The aim is to find, among 10 crystals that contain cadmium, a crystal whose maximum zone-centre phonon frequency without LO shift is 349 cm⁻¹ to within 8 cm⁻¹. Each candidate is calculated in turn with PET-MAD-S 1.6+D3(BJ) using UPET.

Here are the values of bulk modulus for the candidates, all from earlier calculations:

```
candidate    structure  bulk modulus (GPa)
AlCd2AgSe4       I-42m               54.03
MgZn2CdSe4          Pm               56.09
CdHgCl4           C2/m               24.89
BaCd2SeC          P3m1               58.59
BeCdSeS            R3m               65.88
Cd2SeS           P-4m2               56.60
Zn3CdSeS3         P3m1               69.00
Cd3Hg2Se2S3        R3m               55.84
Zn2CdHgSe4         R3m               55.05
Zn2Cd3Se2S3        R3m               60.70
```

Among crystals that contain cadmium, earlier results indicate that a higher bulk modulus usually goes with a higher maximum zone-centre phonon frequency without LO shift. That trend is used to guide the search. BaCd2SeC was calculated first and gives a maximum zone-centre phonon frequency without LO shift of 438 cm⁻¹. As the result lies above the target, the search continues with AlCd2AgSe4, where the bulk modulus is lower at 54.03 GPa, and obtains 350 cm⁻¹. This is the crystal we were looking for, so the search stops here.